# Search over strain along [110] under uniaxial stress for a target density of Be2C (antifluorite)

Target: a density of 2.437 g/cm³ (tolerance 0.006 g/cm³) for Be2C (antifluorite), to be reached by adjusting the strain along [110] under uniaxial stress. Method PBEsol, code VASP. The available settings are -1.5, 0, +1.5 and +3 %, and runs at any other setting are not possible.

The search begins at 0 %, which gives 2.482 g/cm³. Value too high. The correction follows from the fact that stretching a crystal usually lowers its density, so +3 % is run next and gives 2.423 g/cm³.

The results at 0 % and +3 % lie on either side of the target. A run at +1.5 % gives 2.452 g/cm³. Result: no setting within tolerance. Best available is +3 % at 2.423 g/cm³. The target of 2.437 g/cm³ falls between +1.5 % and +3 %, and a linear fit between them gives about +2.3 %.